**Matching a required formation energy within a set of crystals that contain rhodium**

Using SevenNet-0 in SevenNet, the formation energy is calculated for one candidate after another, in order to find which of 12 crystals that contain rhodium reaches −0.8622 eV/atom within 0.0400 eV/atom. The candidates are listed below together with their known mean atomic mass.

```
candidate       structure  mean atomic mass (u)
Al2NiRh            P4/mmm                 53.89
RhPb               P6/mmm                155.06
PtRhO4               Pmmm                 60.33
CaMgRh4O8           F-43m                 43.14
Rh3Mo            P6_3/mmc                101.17
Ni2Rh3Ru             C2/m                 87.86
NbCo3Rh3W           P-4m2                 95.28
KInRh        half-Heusler                 85.61
Al5NiCu2Rh2          C2/m                 52.65
TaRhRu2            P4/mmm                121.50
Rh2SiGe            P2_1/c                 76.63
Rh6GePb             P-6m2                112.16
```

Among crystals that contain rhodium, a higher mean atomic mass has in earlier results mostly gone with a higher formation energy, and the search is guided accordingly. The first candidate is NbCo3Rh3W, whose formation energy comes out as −0.2140 eV/atom. The result lies above the target. The next choice is therefore CaMgRh4O8, whose mean atomic mass of 43.14 u is lower. Its result is −1.3206 eV/atom. A straight line through the last two results puts the target at a mean atomic mass of about 64.74 u. Of the crystals left, PtRhO4 comes nearest, with 60.33 u. It gives −0.6256 eV/atom. The last two results suggest, by a linear estimate, a mean atomic mass of about 54.48 u. Al2NiRh is closest among those left, at 53.89 u. It yields −0.8778 eV/atom. This crystal therefore satisfies the condition, and the search ends after four runs.